At which thickness of a hydrogen-capped film with (110) faces does the minimum direct gap of SiC (zinc blende) reach 2.33 eV, within 0.04 eV? PBEsol+D3 calculations in GPAW 26.7.0 are used to find out. The accessible settings are limited to 6.2, 9.2, 12.3 and 15.4 Å.

Starting from 9.2 Å gives 1.89 eV. The value is below the target. To see the direction of change, the next run is at 6.2 Å, which gives 2.32 eV. This is within the tolerance, so the search ends after two runs.